**The bulk modulus across crystals of three elements and a match to the target**

Here is how I searched 14 crystals of three elements for a bulk modulus of 168.8 GPa, to within 7.0 GPa. Each candidate was calculated separately with GFN1-xTB in tblite. Here is the mean nearest-neighbour distance for each candidate, taken from earlier calculations:

```
candidate  structure  mean nearest-neighbour distance (Å)
Al4As3N         Pmm2                                 2.19
HfSi4C5         P3m1                                 1.95
B6PN5          P-6m2                                 1.56
B6PN5           P31m                                 1.62
Ge8Sn3C           Pm                                 2.36
In3AsP2           Cc                                 2.59
ZrTi5N6         C2/m                                 2.04
Ge4Sn3Pb        Amm2                                 2.66
Si5Ge2Pb         R3m                                 2.46
CuAgCl2          R3m                                 2.43
GaInP2          P3m1                                 2.46
Ti3CN2          C2/m                                 2.08
Al3AsP2         P3m1                                 2.39
Si3Ge4Sn3        R3m                                 2.52
```

Earlier results for crystals of three elements show that those with a larger mean nearest-neighbour distance mostly have a lower bulk modulus, so I used that to guide my choice.

For In3AsP2, my first calculation, I got 62.6 GPa.

Too low. Next I took Al4As3N, whose mean nearest-neighbour distance is smaller (2.19 Å), and got 69.3 GPa.

That was too low. I tried HfSi4C5 next, with a mean nearest-neighbour distance of 1.95 Å, which is smaller, and found 170.6 GPa.

So this is the crystal I was looking for, and I stopped after three runs.